A minimum direct gap of 0.99 eV, to within 0.20 eV, is wanted from among 14 crystals that contain indium. The minimum direct gap is worked out in VASP 6.6.1 with mBJ, one crystal at a time. Crystal structures were relaxed with PBE before these calculations. Known in advance for every candidate is its mean atomic mass, given here.

```json
[
  {"candidate": "InPb2BiO6", "structure": "Fm-3m", "mean atomic mass (u)": 83.4},
  {"candidate": "GaInCu2O4", "structure": "P-3m1", "mean atomic mass (u)": 47.0},
  {"candidate": "LuYIn2O6", "structure": "I-42m", "mean atomic mass (u)": 59.0},
  {"candidate": "GaIn2As3", "structure": "Imm2", "mean atomic mass (u)": 87.4},
  {"candidate": "AlGa2InO6", "structure": "R3", "mean atomic mass (u)": 37.7},
  {"candidate": "In2Si2O7", "structure": "C2/m", "mean atomic mass (u)": 36.2},
  {"candidate": "YAl2In2N5", "structure": "Cm", "mean atomic mass (u)": 44.3},
  {"candidate": "TaInSn2O6", "structure": "P4/mmm", "mean atomic mass (u)": 62.9},
  {"candidate": "LuInO3", "structure": "Pnma", "mean atomic mass (u)": 67.6},
  {"candidate": "AlIn2BN4", "structure": "I-42m", "mean atomic mass (u)": 40.4},
  {"candidate": "In6SbAs4P", "structure": "R3", "mean atomic mass (u)": 95.1},
  {"candidate": "Al2GaInSe6", "structure": "R3", "mean atomic mass (u)": 71.2},
  {"candidate": "ScInO3", "structure": "P6_3/mmc", "mean atomic mass (u)": 41.6},
  {"candidate": "LiMg6InO8", "structure": "P4/mmm", "mean atomic mass (u)": 24.7}
]
```

Among crystals that contain indium, a higher mean atomic mass has mostly gone with a smaller minimum direct gap in earlier results. The search uses this as a guide, within crystals that contain indium.

The search starts with TaInSn2O6, whose minimum direct gap comes out at 2.61 eV.

Too high. The next candidate should have a higher mean atomic mass, so GaIn2As3 (87.4 u) is tried. It gives 0.52 eV.

Linear estimate from the last two results: a mean atomic mass of about 81.9 u. The closest remaining candidate is InPb2BiO6, at 83.4 u. It gives 0.88 eV.

This crystal is the one sought. The search is complete after three runs.